This entry determines the biaxial strain in the (0001) plane at which the volume per atom of Si7Sn (R3m) reaches 22.901 Å³, within 0.060 Å³, using GFN1-xTB calculations in tblite. Of all possible settings, only -2, -1, 0, +1 and +2 % are covered by calculations.

A first calculation at 0 % returns 23.043 Å³.

At this point the value is too high. From physics, stretching a crystal usually gives it more volume, so -1 % comes next, with a result of 22.726 Å³.

The search ends without a match. The target of 22.901 Å³ falls between the results for -1 % and 0 %, two neighbouring settings, and neither is within the tolerance. 0 % is closer, with 23.043 Å³, and a straight line between the results meets the target at about -0.4 %.